The target is a band gap of 2.906 eV for H17C20N2ClO4 (P1), with a tolerance of 0.010 eV. We vary the pressure and compute each setting with optB88-vdW in VASP 6.6.1. We take the crystal structures as relaxed with rVV10 and do not relax them again. The setup permits runs at 0, 1.5, 3 and 4.5 GPa. No intermediate or further settings enter the calculation.

We start at 0 GPa and obtain 3.149 eV. The first run uses the outermost setting and returns a value that is too high, so every remaining candidate lies on one side of it. The next run uses 1.5 GPa and gives 3.016 eV. A linear estimate from the last two runs places the target near 2.7 GPa. We run at 3 GPa, the closest setting available, and obtain 2.944 eV. Not far enough yet. The next run goes on to 4.5 GPa and returns 2.907 eV. The result meets the target of 2.906 eV within the tolerance, so the search stops here.